How to set the biaxial strain in the (001) plane so that TiTaSi4 (F222) reaches a chosen density

At what biaxial strain in the (001) plane does TiTaSi4 (F222) reach a density of 6.94 g/cm³, to within 0.02 g/cm³? Calculations with SevenNet-l3i5 in SevenNet can settle this. You can't pick an arbitrary value here. Runs are possible only at -4.5, -3, -1.5 and 0 %.

At 0 % the result is 6.51 g/cm³.

At this point the result is too low. The physics helps here: stretching a crystal usually lowers its density. So -3 % is the sensible next step, and it returns 6.80 g/cm³.

Fitting a straight line to the last two runs suggests -4.4 %. The closest setting on offer is -4.5 %, and the result is 6.95 g/cm³.

That meets the target within the tolerance, and the search ends here.